# Finding a chosen defect formation energy among zinc vacancies

The target is a defect formation energy of 3.40 eV, within 0.10 eV. There are 12 zinc vacancies to choose from. Candidates are calculated one by one, using PET-OMat-S+D3(BJ) in UPET. Each candidate's outward shift of the neighbours comes from an earlier calculation. The table gathers these values.

| candidate | crystal structure | defect | mean outward shift of neighbours (Å) |
|---|---|---|---|
| ZnO | wurtzite | Zn vacancy, cell of 35 atoms | 0.180 |
| ZnHgS2 | Cm | Zn vacancy, +0.5% biaxial strain in the (10-10) plane, cell of 31 atoms | -0.066 |
| MgZnCdO3 | P3m1 | Zn vacancy, cell of 23 atoms | 0.209 |
| Mg2Zn3CdO6 | R3 | Zn vacancy, cell of 23 atoms | 0.269 |
| ZnGeP2 | I-42d | Zn vacancy, cell of 31 atoms | -0.288 |
| Zn3CdHgS5 | R3m | Zn vacancy (site 2 of 3), cell of 29 atoms | -0.027 |
| MgZn2O3 | P6_3mc | Zn vacancy (site 1 of 2), cell of 47 atoms | 0.193 |
| ZnCO3 | R-3c | Zn vacancy, cell of 39 atoms | 0.132 |
| Mg3ZnS4 | Pm-3m | Zn vacancy, cell of 31 atoms | 0.144 |
| Li4Zn4As3P | P-43m | Zn vacancy, cell of 23 atoms | -0.026 |
| MgZnCl4 | P2/m | Zn vacancy, cell of 23 atoms | 0.064 |
| Zn3SiGe2N6 | C2/m | Zn vacancy (site 2 of 2), cell of 35 atoms | 0.068 |

Earlier results for zinc vacancies show a trend. Those with a larger outward shift of the neighbours mostly have a higher defect formation energy. This guides the choice.

The first candidate is the Zn vacancy in ZnCO3. Its defect formation energy comes out at 5.41 eV.

That is too high. So the next crystal should have a smaller outward shift of the neighbours. The choice is the Zn vacancy in ZnHgS2, with an outward shift of the neighbours of -0.066 Å. It gives 3.39 eV.

That is close enough to 3.40 eV. So this crystal is the answer. It took two runs.